Finding the pressure that gives SiO2 (P3_121) a chosen density

We searched for the pressure that gave SiO2 (P3_121) a density of 2.8 g/cm³, within 0.1 g/cm³. The calculations used PBE in VASP 6.6.1. We could run the calculations at 0, 5, 10 and 20 GPa and at no other settings.

A first run at 0 GPa came out at 2.5 g/cm³.

So far the result was too low. It is known that pressure raises the density. That pointed to 10 GPa as the next setting. The run gave 3.0 g/cm³.

A linear estimate put the target at about 6.0 GPa. The next run used 5 GPa, the nearest setting. Result: 2.8 g/cm³.

The result was close enough to the target of 2.8 g/cm³. The search ended after three runs.